Search over biaxial strain in the (0001) plane for a target mean nearest-neighbour distance in SiC2 (P-3m1)

At what biaxial strain in the (0001) plane does the mean nearest-neighbour distance of SiC2 (P-3m1) come to 1.626 Å, within 0.001 Å? To answer this, we carried out PBEsol calculations with GPAW 26.7.0. Only the settings -1, -0.5, 0, +0.5 and +1 % are accessible in these calculations.

At 0 %, the first calculation yields 1.631 Å. Our value is too high. We know that stretching a crystal usually moves its atoms apart, so the next setting to try is -1 %, and it yields 1.626 Å. With this, the target of 1.626 Å is met within the tolerance, and the search is finished after two runs.